**ScAlN2 (Pna2_1): mean nearest-neighbour distance against biaxial strain in the (100) plane**

Target: mean nearest-neighbour distance of ScAlN2 (Pna2_1) at 1.9205 Å ± 0.0006 Å. Variable: biaxial strain in the (100) plane. Method PBEsol, program VASP 6.6.1. Runs are available only at -2.25, -1.5, -0.75 and 0 %.

The first calculation, at 0 %, gives 1.9316 Å. Value so far is too high. Since stretching a crystal usually moves its atoms apart, the next setting is -1.5 %, which gives 1.9246 Å. A line through the last two results gives about -2.38 %. Nearest setting is -2.25 %, result 1.9205 Å. This is within the tolerance around the target of 1.9205 Å, so the search ends here after three runs.

Run list, in order of execution:

| strain (%) | mean nearest-neighbour distance (Å) |
|---|---|
| 0 | 1.9316 |
| -1.5 | 1.9246 |
| -2.25 | 1.9205 |